This entry searches 14 crystals of space group Cm for a heat capacity at 300 K of 21.5 J/(K·mol of atoms), allowing a deviation of 0.3 J/(K·mol of atoms). Each candidate is calculated separately with PET-OMAD-S in UPET. Previous calculations have established the mean nearest-neighbour distance of all candidates. The values are collected in the table that follows.

\begin{tabular}{lr}
\hline
candidate & mean nearest-neighbour distance (Å) \\
\hline
Cd4Te3S & 2.671 \\
GaInN2 & 1.997 \\
ZnCdSe2 & 2.492 \\
MgZn3O4 & 1.969 \\
Ba2Mg4Sb3As & 2.915 \\
Al2GaSb2P & 2.465 \\
InAlN2 & 1.961 \\
Ca2Mg3CdSb4 & 2.910 \\
Ga3InN4 & 1.969 \\
Ba2AlGaSi2H2 & 2.132 \\
Cd4SeS3 & 2.537 \\
Cs3RbPd2C4 & 2.195 \\
Mg6SbAs3 & 2.677 \\
ScAl3N4 & 1.912 \\
\hline
\end{tabular}

Within crystals of space group Cm, earlier calculations show that a higher heat capacity at 300 K mostly accompanies a larger mean nearest-neighbour distance. Candidates are chosen with this in mind. The first calculation concerns Cd4Te3S, and the result is 24.2 J/(K·mol of atoms). A smaller mean nearest-neighbour distance is called for, as the last value was too high. For Cs3RbPd2C4, with a mean nearest-neighbour distance of 2.195 Å, the calculation gives 21.6 J/(K·mol of atoms). Its value lies within the tolerance, and this crystal is accordingly the one that was sought. The search required two runs.